### LuYSi2O7 (C2): setting the band gap through the choice of pressure

The aim was a band gap of 4.780 eV for LuYSi2O7 (C2), to within 0.004 eV, by adjusting the pressure. The calculations used PBEsol in VASP. Please keep in mind that only 0, 1.5, 3, 4.5 and 6 GPa can be computed. Intermediate settings are not accessible.

At 6 GPa, the calculation gives 4.795 eV. Since the starting point was an extreme setting and the result was too high, the search can only move in one direction. The next candidate is 3 GPa, and it yields 4.763 eV. Drawing a straight line through the two most recent points puts the target near 4.6 GPa, so the next run is at 4.5 GPa, the closest setting available, and it yields 4.781 eV. With the result inside the tolerance, the search stops at this point.